We search 12 crystals that contain indium for a density of 4.6 g/cm³, within 0.3 g/cm³, and calculate the density for one candidate at a time with HSE06 in the unnamed code. The following table gives the mean atomic mass for each candidate, which is known before the search.

| candidate | structure | mean atomic mass (u) |
|---|---|---|
| In3AsN2 | I-4m2 | 74.6 |
| Ga3In5 | Fmmm | 97.9 |
| InGaZnO4 | R3m | 44.8 |
| InN | wurtzite | 64.4 |
| La2ScInO6 | C2/m | 53.4 |
| AlInAs2 | P3m1 | 72.9 |
| Ga7In | I4/mmm | 75.4 |
| InAu2Sn | P-3m1 | 156.9 |
| AlInPt6 | P4/mmm | 164.0 |
| InAu2Sn | P-6m2 | 156.9 |
| InN | zinc blende | 64.4 |
| ScInB2O6 | R-3 | 27.7 |

For crystals that contain indium, earlier results link a higher mean atomic mass to a higher density in most cases, and this guides the choice.

We begin the search with Ga3In5. Its density comes out as 6.8 g/cm³. Because the result is too high, we move to a lower mean atomic mass and choose In3AsN2 (74.6 u). Its result is 6.5 g/cm³. Since the last value is too high, the next candidate is La2ScInO6, with a lower mean atomic mass of 53.4 u. We obtain 6.5 g/cm³. With the result above the target, we turn to a lower mean atomic mass. The candidate ScInB2O6 has a mean atomic mass of 27.7 u and gives 4.5 g/cm³. That is close enough to 4.6 g/cm³, and the search ends with this crystal.